The mean nearest-neighbour distance of LaYAl2O6 (R32) depends on the biaxial strain in the (0001) plane. The setting at which it reaches 1.9993 Å, within 0.0030 Å, is located here by calculations with PBE in CP2K. Only the settings -2.4, -1.2, 0, +1.2 and +2.4 % are accessible to calculation.

The first run, at +2.4 %, gives 2.0342 Å. The next run uses 0 % and gives 2.0047 Å. This setting was chosen because the value so far was too high, and stretching a crystal usually moves its atoms apart. Although the change moved toward the target, it fell short, so the search proceeds further, to -1.2 %. The result there is 1.9905 Å. Between the adjacent settings -1.2 % and 0 % the result passes the target of 1.9993 Å, yet neither falls within the tolerance. Interpolating linearly gives about -0.5 % as the point where the target would be reached. Of the two, 0 % comes closest, at 2.0047 Å.